**Which biaxial strain in the (110) plane gives ZnCu2SiTe4 (I-42m) the density we want**

What biaxial strain in the (110) plane puts the density of ZnCu2SiTe4 (I-42m) at 5.521 g/cm³? Within 0.020 g/cm³ is good enough. We try settings one by one with HSE06 in VASP 6.6.1. We can't pick any setting we like. We can run at -3, -1.5, 0, +1.5 and +3 %, and only there.

The first run is at 0 %, and it gives 5.668 g/cm³. So far the value is too high. We know that stretching a crystal usually lowers its density. So the next setting is +1.5 %. It gives 5.524 g/cm³. That is inside the tolerance. We end the search after two runs.